Which of 10 crystals of space group Fm-3m that contain fluorine has a formation energy of -2.579 eV/atom, within 0.040 eV/atom? To answer this, we run PET-MAD-S 1.6 calculations in UPET 0.3.1, one candidate at a time.

Before the search, we collect the known mean atomic mass of every candidate in a table.

| candidate | mean atomic mass (u) |
|---|---|
| Rb2KInF6 | 43.88 |
| Na2ScAuF6 | 40.19 |
| KLi2InF6 | 28.18 |
| CaSiF6 | 22.77 |
| NaAsF6 | 26.49 |
| NaPF6 | 20.99 |
| Cs2PbClF6 | 62.25 |
| Na2PbClF6 | 40.26 |
| K2PbClF6 | 43.48 |
| Rb2PbClF6 | 52.76 |

Earlier results show a trend for crystals of space group Fm-3m that contain fluorine. When their mean atomic mass is higher, their formation energy is mostly higher as well, so I let this guide the choice. Our first calculation treats NaPF6 and gives a formation energy of -2.967 eV/atom. This is below the target, so we pick a crystal with a higher mean atomic mass next: KLi2InF6, with a mean atomic mass of 28.18 u. It gives -2.579 eV/atom. That is close enough to -2.579 eV/atom, and the search ends with this crystal.